To establish the pressure at which the lattice parameter c of CdTe (wurtzite) equaled 7.502 Å to within 0.005 Å, a series of PBEsol calculations was run in Quantum ESPRESSO. Only the settings 0, 0.5, 1, 1.5 and 2 GPa were available for the calculations.

The search began at 0 GPa, which gave 7.530 Å. It is known that pressure usually shortens the lattice parameters. As the current value was too high, 0.5 GPa was tried next and yielded 7.502 Å. With this value within the tolerance, the search ended.